## Crystals of space group R-3m that contain fluorine: search for a given minimum direct gap

The question was which of 11 crystals of space group R-3m that contain fluorine has a minimum direct gap of 1.987 eV, within 0.200 eV. We calculated the minimum direct gap for one candidate at a time with PW91 in FLEUR. Structure relaxation had been done in advance, with PBE. For each candidate, the mean atomic mass was known beforehand:

| candidate | mean atomic mass (u) |
|---|---|
| CsCuF2 | 58.61 |
| LiSbF4 | 34.12 |
| CsAgF2 | 69.69 |
| LiTlF4 | 47.89 |
| LiAlF4 | 18.32 |
| CsAuF2 | 91.97 |
| Sr2NF | 52.06 |
| CsKF2 | 52.50 |
| LiScF4 | 21.31 |
| LiGaF4 | 25.44 |
| CsNaF2 | 48.47 |

The choice followed earlier results for crystals of space group R-3m that contain fluorine, in which a higher mean atomic mass was mostly accompanied by a smaller minimum direct gap. The search began with LiAlF4. Its minimum direct gap was 6.878 eV. Since the result was too high, we chose CsAgF2, with a higher mean atomic mass (69.69 u). Its result was 2.044 eV. That matched the target of 1.987 eV, and no further crystals were checked.